To find the pressure at which the lattice parameter a of Ba2HfTiO6 (P4mm) comes to 5.58 Å (within 0.01 Å), I ran r2SCAN calculations in VASP 6.6.1. Keep in mind that calculations could only be done for 0, 5, 10 and 20 GPa.

First try: 0 GPa, which gives 5.75 Å. Given that pressure usually shortens the lattice parameters and that the result is too high, 10 GPa is next. That run returned 5.66 Å. Drawing a straight line through the last two points puts the target near 18.9 GPa. At 20 GPa, the closest setting available, the result is 5.58 Å. That is within tolerance of the target, so the search stops here.

For reference, this table lists every run from the steps above, in order.

| pressure (GPa) | a (Å) |
|---|---|
| 0 | 5.75 |
| 10 | 5.66 |
| 20 | 5.58 |